# Crystals that contain zinc: selection by volume per atom

Search among 11 crystals that contain zinc for a volume per atom of 10.13 Å³ (tolerance 0.50 Å³). Each candidate run separately, PET-OMat-S in UPET.

Listed below: candidates and mean atomic mass (known beforehand).

\begin{tabular}{lr}
\hline
candidate & mean atomic mass (u) \\
\hline
Zn4TeSeS2 (P-4m2) & 66.53 \\
MgZnO2 (P4/mmm) & 30.42 \\
ScZnPd (Cmcm) & 72.25 \\
Zn6TeSe3S2 (P2) & 68.41 \\
YZnCuP2 (P3m1) & 55.96 \\
ZnCdHg4S6 (Cm) & 97.71 \\
ZnAl3Co12 (P4/mmm) & 53.35 \\
ZnCoO2 (P3m1) & 39.08 \\
Zn2HgAsP (P4mm) & 87.45 \\
Mg2ZnCdO4 (P-4m2) & 36.30 \\
Zn2Al2O5 (P6\_3/mmc) & 29.41 \\
\hline
\end{tabular}

For crystals that contain zinc, earlier results give a trend: where the mean atomic mass is higher, the volume per atom is mostly larger. The choice of candidates follows this.

1. Start with Zn6TeSe3S2: 21.06 Å³.
2. Above target. The next candidate, Zn2Al2O5, has a lower mean atomic mass of 29.41 u and returns 10.55 Å³.

This is the crystal sought. Search closed.